### ScAg (CsCl type): steering its density of states near the Fermi level with the thickness of a film with (110) faces

Calculations with PBEsol in Quantum ESPRESSO are used to find the thickness of a film with (110) faces at which the density of states near the Fermi level of ScAg (CsCl type) comes to 1.203 states/eV per atom, within 0.007 states/eV per atom. The available runs cover 4.8, 7.2, 9.6 and 12 Å and nothing in between.

We start at 9.6 Å and obtain 1.074 states/eV per atom.

The value is below the target. One point gives no direction, so we try 7.2 Å next and get 1.199 states/eV per atom. This lies close enough to the target to end the search.